The target was a mean nearest-neighbour distance of 3.58 Å, within 0.03 Å. The candidates were 14 crystals that contain sulfur. I calculated one at a time, with mBEEF in VASP. These are the known mean atomic masses of the candidates:

```
candidate   structure  mean atomic mass (u)
Li2Al2SeS3         C2                 30.37
GaAgSnS4          I-4                 60.65
CdHgS2            R3m                 94.28
Cs4SeS           R-3m                107.11
Al2CS           P-4m2                 24.51
GeSeS          P4/mbm                 61.22
ZnAlSbS           R3m                 61.55
GaAuSnS4          I-4                 73.38
MgCu2SiS4       I-42m                 38.47
AlCuS2       P6_3/mmc                 38.66
Sn2PbS3         P-3m1                 90.13
CoS         NiAs type                 45.50
MgS          P4_2/mnm                 28.18
Sn4Se7S           R3m                 88.31
```

The choice follows a trend seen for crystals that contain sulfur: where the mean atomic mass is higher, the mean nearest-neighbour distance is mostly larger too.

First up was Li2Al2SeS3. The result was 2.31 Å.

The result was below the target. So I went to a higher mean atomic mass and chose Cs4SeS (107.11 u). That gave 3.59 Å.

This one fits, so I stopped here.